**Share of Sn replaced by Zr as a means of setting the volume per atom of KLaSn2O6 (P4/mmm)**

This section determines the share of Sn replaced by Zr at which KLaSn2O6 (P4/mmm) attains a volume per atom of 13.674 Å³, within 0.040 Å³, using r2SCAN+D3(BJ)-ATM calculations carried out in the unnamed code. Calculations are available at 0, 25, 50, 75 and 100 % and at no other settings.

At 0 %, the starting point, the result is 13.297 Å³.

Since the first run sat at a limit of the range and undershot, the remaining candidates all lie on one side. Of these, 50 % comes next, with a result of 13.648 Å³. The target of 13.674 Å³ is thereby met within the tolerance, after two runs in all.